### The minimum direct gap of films that contain palladium: a targeted search

The aim is to find, among 10 films that contain palladium, a crystal whose minimum direct gap is 1.3 eV to within 0.1 eV. Candidates were calculated one after another using PBE in VASP 6.6.1.

Earlier calculations provide the mean nearest-neighbour distance for every candidate, as given in the following table.

```
candidate       crystal structure    film  mean nearest-neighbour distance (Å)
Li2PdO2(010)                 Immm   5.7 Å                                1.942
Na2PdAs2(100)                Cmcm   6.0 Å                                2.660
PdPtTe2(11-20)                R3m   4.0 Å                                2.564
PdTe2(001)                   Pa-3   6.6 Å                                2.718
Pd2TeSe3(100)                P2_1   6.1 Å                                2.433
TiPdSi2(010)               Pmc2_1   4.8 Å                                2.444
Cs2PdI2F4(100)               C2/m   4.4 Å                                2.362
Sr2PdO3(100)                 Immm   3.6 Å                                2.150
KLaPdO3(100)                 C2/m  13.0 Å                                2.235
PdTeSe(11-20)                P3m1   4.0 Å                                2.537
```

In earlier results for films that contain palladium, crystals with a larger mean nearest-neighbour distance have mostly shown a smaller minimum direct gap. This observation is used to choose among the candidates. The first candidate is PdTeSe(11-20), whose minimum direct gap comes out as 0.8 eV. The value lies below the target. Sr2PdO3(100), whose mean nearest-neighbour distance is smaller at 2.150 Å, is therefore calculated next and gives 0.6 eV. With Sr2PdO3(100), the result departed from the target despite the rule of thumb. Other factors besides the mean nearest-neighbour distance evidently play a part, and the search goes on. The next candidate is Li2PdO2(010), selected for its smaller mean nearest-neighbour distance of 1.942 Å, since the previous value was too low. Its result is 1.3 eV. This is the crystal that was looked for, and the search concludes after three runs.